The question is at which strain along [0001] under uniaxial stress the effective electron mass of MnCO3 (R-3c) reaches 1.392 mₑ, within 0.005 mₑ. It is answered by calculations with r2SCAN in VASP 6.6.1. At settings other than -2, -1, 0, +1 and +2 %, no runs could be done.

Starting at 0 %, one obtains 1.365 mₑ. As the value is too low and its dependence on the setting is not yet known, a second calculation is performed at −1 %. It yields 1.335 mₑ. By a linear estimate based on the last two runs, the target lies at about +0.9 %. The next run is therefore at +1 %, with the result 1.392 mₑ. With this value the tolerance is met, and the search is complete.